For Sn (I4/mmm), we want a density of states near the Fermi level of 0.521 states/eV per atom (within 0.001 states/eV per atom) and ask which thickness of a film with (110) faces gives it. Calculations with PBEsol in VASP were used to find out. The structures we used were relaxed beforehand with a different method, PBE. Our choice was restricted to the settings we could actually run, which were 5, 10, 15.1 and 20.1 Å.

At 5 Å, the result is 0.436 states/eV per atom. The value from the first run, at the extreme setting, was too low. With only one direction left to go, we moved on to 15.1 Å. This run gave 0.524 states/eV per atom. With the target between the values at 5 Å and 15.1 Å, the obvious next step is 10 Å, which lies in between: 0.521 states/eV per atom. We stopped here, since this result is within the tolerance. In total the search took three runs.